Using HSE06 in Quantum ESPRESSO, we calculate the minimum direct gap of 8 crystals that contain oxygen one by one until a value of 2.60 eV, within 0.06 eV, is found. These calculations start from structures relaxed with LDA, not with the method used for the properties themselves.

Before the search begins, the mean atomic mass is known for all candidates. The values are listed below.

| candidate | mean atomic mass (u) |
|---|---|
| ZrTiO4 (I-4m2) | 34 |
| TiO2 (Fd-3m) | 27 |
| Ba2ScTaO6 (P4/mmm) | 60 |
| BaNaZrNbO6 (F-43m) | 44 |
| SiO2 (Fd-3m) | 20 |
| BaNaZrTaO6 (F-43m) | 53 |
| Ca2ScTaO6 (P4/mmm) | 40 |
| ZrTiO4 (P-4m2) | 34 |

To guide the choice, we rely on earlier results for crystals that contain oxygen: in these, a higher mean atomic mass is mostly found together with a smaller minimum direct gap. Starting with ZrTiO4 (P-4m2), we obtain a minimum direct gap of 4.13 eV. To bring the value down, the next candidate is BaNaZrTaO6, with a higher mean atomic mass, namely 53 u. Its result is 4.25 eV. Here the rule of thumb fails, since BaNaZrTaO6 lies further from the target than before. Other factors besides the mean atomic mass play a part, and the search continues. To bring the value down, the next candidate is Ba2ScTaO6, with a higher mean atomic mass, namely 60 u. Its result is 2.57 eV. The result agrees with the target within the tolerance, so the search ends with this crystal.